Among 9 crystals of space group Pmc2_1, I looked for a band gap of 2.26 eV to within 0.20 eV, calculating one candidate at a time with mBJ in VASP. I used crystal structures that had already been relaxed with PBE.

The table gives the mean atomic mass of each candidate, which I knew beforehand:

```
candidate,mean atomic mass (u)
Ga2SbAs,84.03
ZnCdSnO4,51.50
MgZnSnO4,38.91
ZnCdO2,52.45
MgZnS2,38.45
GaAlN2,31.18
SrPbS2O8,40.58
BaPbS2O8,44.72
MgZn3O4,35.56
```

For crystals of space group Pmc2_1, earlier results show a clear tendency: a higher mean atomic mass mostly comes with a smaller band gap. I let this guide the choice. I began with ZnCdO2 and got 1.79 eV. Falling short of the target, I turned to a crystal with a lower mean atomic mass, ZnCdSnO4 at 51.50 u. It gives 2.32 eV. So this is the crystal the search was meant to find.